At which biaxial strain in the (110) plane does the density of ZrHf3O8 (P-4m2) reach 9.313 g/cm³, within 0.020 g/cm³? Calculations with MACE-MPA-0 in MACE 0.3.16 answer this. Runs are possible at -3, -2, -1 and 0 % and at no other setting.

We start at 0 %. The result is 9.162 g/cm³. It is known that stretching a crystal usually lowers its density. Since the value so far is too low, this points the search toward -1 %, and that setting gives 9.316 g/cm³. This meets the target of 9.313 g/cm³ within the tolerance, and the search ends.